## A search of crystals of space group P-3m1 for a prescribed effective hole mass

Among 12 crystals of space group P-3m1, one is sought whose effective hole mass equals 0.634 mₑ to within 0.050 mₑ. Candidates are calculated in turn with LDA, using VASP 6.6.1.

Listed below is the band gap of each candidate, as found in earlier calculations.

```
candidate  band gap (eV)
Ba2Bi2Se5            0.4
Sr2Bi2Se5            0.5
Al2InN3              1.9
Li2ZrN2              1.7
LuScAl2O6            4.1
Mg2ZnO3              3.3
YScAl2O6             4.0
Si2SeS3              0.8
LaLuAl2O6            3.6
SrMg2N2              1.9
Ca2MgO3              3.8
Mg5ZnO6              3.7
```

Earlier results for crystals of space group P-3m1 show that those with a larger band gap mostly have a larger effective hole mass. This guides the choice of candidates. The search begins with Mg2ZnO3. Its effective hole mass is calculated to be 1.068 mₑ. A smaller band gap is called for, as the last value was too high. For Al2InN3, with a band gap of 1.9 eV, the calculation gives 0.651 mₑ. This crystal therefore meets the requirement, and the search ends.